This experiment determines, with PBE in CP2K, the strain along [100] under uniaxial stress at which NiPtRu2 (P4/mmm) has a volume per atom within 0.010 Å³ of 13.757 Å³. Only the settings -2.4, -1.2, 0, +1.2 and +2.4 % are available for the calculations.

An initial run at 0 % returns 13.662 Å³. At this stage the result is too low, and stretching a crystal usually gives it more volume. Setting +2.4 % is therefore run next. It gives 13.784 Å³. The target therefore lies between the results at 0 % and +2.4 %, so the next run is at +1.2 %, between the two. It gives 13.721 Å³. The target of 13.757 Å³ falls between the results for +1.2 % and +2.4 %, which are neighbouring settings, and no available setting lies between them. Both results miss the tolerance. The better of the two is +2.4 %, with 13.784 Å³, and a straight-line estimate puts the target at about +1.9 %.